# A target elastic constant C13 among crystals of space group P4/mmm

We're looking through 8 crystals of space group P4/mmm for an elastic constant C13 of 31 GPa, with a tolerance of 3 GPa. The elastic constant C13 of each candidate is calculated with MACE-MPA-0+D3(BJ) in MACE as we go.

So we start from what earlier calculations give for the formation energy of each candidate:

```
candidate  formation energy (eV/atom)
HfAl2SnO6                       −2.70
KLaHfSnO6                       −2.96
Ta2AgBiO7                       −2.12
SrZrAl2O6                       −3.16
K2ZnH2Br2                       −0.90
Ba2YTaO6                        −3.33
Ba2YNbO6                        −3.21
LiAgCl2                         −1.26
```

Because earlier results for crystals of space group P4/mmm show a higher formation energy mostly paired with a lower elastic constant C13, the formation energy guides which candidate to try.

Starting with Ba2YNbO6, we get an elastic constant C13 of 68 GPa. The value is too high. A crystal with a higher formation energy is taken next, Ta2AgBiO7 (−2.12 eV/atom), and gives 30 GPa. The crystal Ta2AgBiO7 meets the target with 30 GPa, after two runs.